# Selecting from crystals that contain arsenic by their bulk modulus

Among 11 crystals that contain arsenic, which one reaches a bulk modulus of 83 GPa within 1 GPa? The bulk modulus is calculated for a single candidate at a time, using PBE+D4 in CP2K. Earlier calculations provide the formation energy of every candidate. We collect them in the following table.

| candidate | structure | formation energy (eV/atom) |
|---|---|---|
| Al2SbAs | P3m1 | -0.22 |
| Al3SbAsP | Cm | -0.34 |
| In3SbAsP | Cm | -0.13 |
| AlGa2As2N | I-4m2 | -0.21 |
| AlInSbAs | Pmm2 | -0.16 |
| Al3BSb2As2 | Amm2 | 0.02 |
| Al2AsP | R3m | -0.51 |
| In3AsP2 | I-4m2 | -0.19 |
| In3AsP2 | Imm2 | -0.19 |
| Al3AsP2 | I-4m2 | -0.55 |
| Al3SbAs2 | I-4m2 | -0.28 |

To choose the next candidate, we rely on a trend seen in earlier results for crystals that contain arsenic: a higher formation energy mostly comes with a lower bulk modulus.

Our first choice is Al3SbAs2. Its bulk modulus is 65 GPa.

The value is too low. Al2AsP has a lower formation energy, namely -0.51 eV/atom, so it comes next, giving 80 GPa.

That is too low, so next comes a crystal with a lower formation energy: Al3AsP2, whose formation energy is -0.55 eV/atom. It gives 83 GPa.

With this result inside the tolerance, the search has found its crystal after three runs.